For NiSiGe (P4/mmm), the share of Ni replaced by Pt is to be found at which the mean nearest-neighbour distance equals 2.52 Å to within 0.01 Å. The question is answered by calculations with PBEsol, using the unnamed plane-wave code. No settings other than 0, 25, 62.5, 75 and 100 % were considered in the calculations.

The first run, at 0 %, gives 2.37 Å. The extreme setting used first gave too low a value. Consequently, only the settings on one side were left to be tried, and the run with 62.5 % followed, yielding 2.44 Å.

The direction of the last step was correct, but the step was too small. A run at 75 %, further in the same direction, gives 2.48 Å. The last step was in the right direction but insufficient, so the search is continued at 100 %, where 2.52 Å is obtained. The deviation from the target is within the tolerance. The search was therefore closed.